The aim is to find the share of Si replaced by Sn that brings the maximum zone-centre vibration frequency of SiC (zinc blende) to 666 cm⁻¹, to within 10 cm⁻¹. Each run is a calculation with PBE in VASP. Calculations are available only at 0, 25, 50, 75 and 100 %.

The first run, at 50 %, gives 697 cm⁻¹.

Too high so far. A second run at 100 % is needed to see which way to go, and it gives 609 cm⁻¹.

Drawing a straight line through the last two results puts the target near 68 %. The run is made at 75 %, the nearest available setting, and gives 671 cm⁻¹.

That is close enough to the target of 666 cm⁻¹, and the search stops here.